Screening crystals that contain germanium for a target effective electron mass

Task: among 8 crystals that contain germanium, find one with an effective electron mass of 0.32 mₑ ± 0.02 mₑ. Each candidate is calculated separately with optB88-vdW in CP2K 2026.2. Before the property calculations, each structure was relaxed with r2SCAN.

The candidates and their minimum direct gaps, as obtained in earlier calculations:

| candidate | minimum direct gap (eV) |
|---|---|
| Sc2GeS4 (I-4m2) | 1.004 |
| Si7Ge3 (I-4m2) | 0.619 |
| ScGaSiGeO7 (P1) | 3.999 |
| Ge2SiN4 (Cc) | 2.835 |
| Si4GeSnN8 (Pm) | 3.142 |
| HfGeO4 (I4_1/a) | 4.546 |
| GeSnO4 (P-42_1m) | 1.180 |
| GeC3O8 (C2) | 4.451 |

Earlier results for crystals that contain germanium show that those with a larger minimum direct gap mostly have a larger effective electron mass. This guides the choice of candidates.

GeSnO4 comes first and gives 0.20 mₑ. Below the target. Next is Ge2SiN4, whose minimum direct gap is larger at 2.835 eV, with a result of 0.31 mₑ. This crystal matches the target value 0.32 mₑ, so the search stops after two runs.